Picking a crystal by its minimum direct gap among crystals that contain selenium

Here's the question. We have 10 crystals that contain selenium. Which one has a minimum direct gap of 3.11 eV, within 0.10 eV? We calculate the minimum direct gap with PBE0 in the unnamed code, one candidate at a time. Before these runs, the structures had already been relaxed, using PBE.

The table lists the mean atomic mass for each candidate. We have those numbers already.

```
candidate    structure  mean atomic mass (u)
Zn2SeS           P-4m2                 60.45
MgSe         rock salt                 51.64
MnSe         NiAs type                 66.95
Ti3Se2O4            C2                 40.62
Pb4SeS3           R-3m                125.49
Cd3Hg2SeS4         R3m                 94.56
Sc2SeC             R3m                 45.22
Mg2SeS           P-4m2                 39.91
Zn2Cd2Te3Se        R3m                102.17
Li2ZnSeO        P4/mmm                 34.85
```

In crystals that contain selenium, earlier results link the two the other way round. A higher mean atomic mass mostly means a smaller minimum direct gap. We let that steer the choice. First candidate: Zn2Cd2Te3Se. Result: 1.91 eV. Below target. Next is MnSe, whose mean atomic mass is lower, at 66.95 u. We get 3.16 eV. This crystal fits. The search ends here.